**Al2O3 (R-3c): setting the minimum optical phonon frequency by adjusting the biaxial strain in the (0001) plane**

The question was at which biaxial strain in the (0001) plane the minimum optical phonon frequency of Al2O3 (R-3c) reaches 295.14 cm⁻¹, to within 0.90 cm⁻¹. I've tried to answer it with PBEsol calculations in Quantum ESPRESSO. We can run at 0, +0.8, +1.6 and +2.4 %, but not at anything in between or beyond those.

The first run, at 0 %, gave 296.89 cm⁻¹. The first run used a setting at one end of the range, and its result was too high. That leaves only the settings on one side, so I tried +0.8 % next, which gave 292.63 cm⁻¹. So the search ends without a match. The target, 295.14 cm⁻¹, falls between the results for the neighbouring settings 0 % and +0.8 %, and neither is within the tolerance. The closest result is 296.89 cm⁻¹, for 0 %. On a straight line between the two, the target would be met at about +0.33 %.